Search for the biaxial strain in the (0001) plane that gives Mg4Te3Se (P3m1) a target mean nearest-neighbour distance

At which biaxial strain in the (0001) plane does the mean nearest-neighbour distance of Mg4Te3Se (P3m1) come to 2.742 Å, within 0.001 Å? Calculations with PBE, run in the unnamed code, are used to answer this. The available settings are limited to -0.75, 0, +0.75 and +1.5 %.

A first run at 0 % gives 2.728 Å. So far the result is too low. It is known that stretching a crystal usually moves its atoms apart. The next setting was therefore +0.75 %, which gave 2.735 Å. A linear estimate from the last two runs puts the target near +1.50 %. The closest setting available is +1.5 %, which gives 2.743 Å. This is within the tolerance of the target, and the search ends.